Goal: find, among 14 crystals of space group P2_1, a crystal with a shear modulus of 32.00 GPa, within 3.00 GPa. We run PET-OMat-S in UPET on one candidate at a time.

For each candidate, the volume per atom is already known from earlier calculations, as shown in the table.

| candidate | volume per atom (Å³) |
|---|---|
| Pd2Sb2PBr | 21.691 |
| Na5YSe2S2 | 26.319 |
| Pd2Sb2PCl | 21.060 |
| Ni2TeCS2 | 15.687 |
| Pd2Sb2PI | 22.795 |
| Al2CoCu | 12.700 |
| Re2SiGe | 14.505 |
| VCrSi2 | 12.723 |
| SiSn | 24.337 |
| Mn2SiGe | 12.548 |
| HfNbO4 | 11.517 |
| Pt2Bi3P | 23.802 |
| NiMoSi2 | 13.155 |
| Ni2SiGe | 12.333 |

Earlier results for crystals of space group P2_1 show that those with a larger volume per atom mostly have a lower shear modulus. We can use that to guide the choice.

Starting with Pd2Sb2PCl, the result is 19.78 GPa. Since the result is below the target, we pick Ni2TeCS2 with its smaller volume per atom of 15.687 Å³. That gives 31.23 GPa. So the search stops here: this crystal is the one, found after two runs.